## Search of crystals that contain aluminium for a target elastic constant C44

Which of 12 crystals that contain aluminium has an elastic constant C44 of 47.5 GPa within 4.0 GPa? Candidates are calculated one at a time with PET-MAD-S 1.6 in UPET.

For each candidate, volume per atom is already available from earlier calculations:

```
candidate    structure  volume per atom (Å³)
Al8Sb3As2P3       P3m1                24.323
Al4CuPt           R-3m                16.652
AlGaMo6           Pm-3                15.150
AlGa5As2P4        P3m1                21.294
Al2NiRu        Heusler                12.465
Al3GaPd4            R3                14.489
TiAlCN             R3m                 9.304
AlGa4Sb5           R3m                29.035
Ti4Al5Ag        P4/mmm                16.110
AlIn2N3          I-4m2                13.656
Al3In3Sb4P2       P3m1                28.963
Ba5Al9            R-3m                27.752
```

Within crystals that contain aluminium, earlier results link a larger volume per atom to a lower elastic constant C44 in most cases. The selection relies on this.

TiAlCN is calculated first. Its elastic constant C44 is 167.5 GPa.

The last value is too high. Moving to a larger volume per atom, the next candidate is Ba5Al9, with 27.752 Å³. It gives 30.3 GPa.

A straight line through the last two results places the target at a volume per atom of about 25.439 Å³. Of the remaining candidates, Al8Sb3As2P3 is nearest, at 24.323 Å³, and gives 30.6 GPa.

The last value is too low. Moving to a smaller volume per atom, the next candidate is Al4CuPt, with 16.652 Å³. It gives 47.0 GPa.

The target of 47.5 GPa is met by this crystal, and the search stops here.